# Biaxial strain in the (010) plane required for a target mean nearest-neighbour distance in Ir3Te5Se (Cm)

We want to find the biaxial strain in the (010) plane that brings the mean nearest-neighbour distance of Ir3Te5Se (Cm) to 2.6332 Å, within 0.0020 Å. The mean nearest-neighbour distance is calculated with PBE, using VASP. Calculations can be run only at the following settings: -1.6, -0.8, 0, +0.8 and +1.6 %.

Starting at 0 %, the calculation gives 2.6199 Å. With the result too low, the choice of the next setting follows from the fact that stretching a crystal usually moves its atoms apart. Running +1.6 % gives 2.6346 Å. That is within the accepted range of the target, so the search finishes here. If one interpolates between the runs, the 2.6332 Å mark would be hit at roughly +1.448 %.